**Target formation energy among crystals that contain bismuth**

Which of 11 crystals that contain bismuth has a formation energy of -1.490 eV/atom, within 0.060 eV/atom? The formation energy is calculated with TPSS in VASP, one candidate at a time.

Each candidate's volume per atom, taken from earlier calculations, is listed below.

```json
[
  {"candidate": "LiBi (CsCl type)", "volume per atom (Å³)": 22.996},
  {"candidate": "KBi2 (cubic Laves)", "volume per atom (Å³)": 36.551},
  {"candidate": "CsRbAgBiCl6 (F-43m)", "volume per atom (Å³)": 32.274},
  {"candidate": "Al2In2BiAs3 (Pm)", "volume per atom (Å³)": 28.323},
  {"candidate": "LiBi (P4/mmm)", "volume per atom (Å³)": 23.318},
  {"candidate": "CuBiF4 (R-3m)", "volume per atom (Å³)": 14.294},
  {"candidate": "InIrBi (half-Heusler)", "volume per atom (Å³)": 23.362},
  {"candidate": "Bi2Sb2Te5Se (Pm)", "volume per atom (Å³)": 33.819},
  {"candidate": "Bi2AsSeCl (I-4m2)", "volume per atom (Å³)": 27.779},
  {"candidate": "TiRuBi2O6 (C2/m)", "volume per atom (Å³)": 12.584},
  {"candidate": "BiSb (zinc blende)", "volume per atom (Å³)": 45.191}
]
```

In earlier results for crystals that contain bismuth, volumes per atom and formation energies mostly rise together, a larger volume per atom going with a higher formation energy. This guides the choice.

KBi2 comes first and yields -0.309 eV/atom. Above the target, so a smaller volume per atom is needed: LiBi (CsCl type), at 22.996 Å³, gives -0.404 eV/atom. Too high. Next is TiRuBi2O6, whose volume per atom is smaller (12.584 Å³). Result: -1.481 eV/atom. So this crystal is the one sought.